**Searching crystals of four elements for a target bulk modulus**

To find which of 14 crystals of four elements reaches a bulk modulus of 53 GPa within 1 GPa, calculations with Stillinger-Weber in LAMMPS are made candidate by candidate.

Listed below is the mean nearest-neighbour distance of each candidate, taken from earlier calculations.

```
candidate    structure  mean nearest-neighbour distance (Å)
Cd6Te2SeS3        P3m1                                 2.58
CdHg3Te2Se2         Pm                                 2.67
Cd3HgSe3S          R3m                                 2.57
Zn3Hg5Se7S         R3m                                 2.52
Zn2Cd3TeSe4         Cm                                 2.54
ZnCd4Te4Se         R3m                                 2.70
ZnCd3Te2Se2       P3m1                                 2.63
Zn3CdTe3Se         R3m                                 2.57
Cd3HgTeS3           Cm                                 2.56
Cd4TeSeS2         P3m1                                 2.57
Zn6Te4SeS        P-4m2                                 2.54
Zn5CdTe5Se        P3m1                                 2.61
ZnCd3Te3S         Amm2                                 2.63
Zn3Cd2TeS4         R3m                                 2.43
```

Since earlier results for crystals of four elements show a larger mean nearest-neighbour distance mostly going with a lower bulk modulus, the candidates are chosen accordingly.

The first candidate is Zn3Cd2TeS4, and its bulk modulus comes out as 88 GPa. Since the result is too high, the next candidate has a larger mean nearest-neighbour distance. This is ZnCd3Te2Se2, at 2.63 Å, and it gives 49 GPa. Taking a straight line through the last two results, a mean nearest-neighbour distance of about 2.61 Å should meet the target. This makes Zn5CdTe5Se, at 2.61 Å, the next choice, and it gives 53 GPa. After three runs, Zn5CdTe5Se gives 53 GPa and meets the target.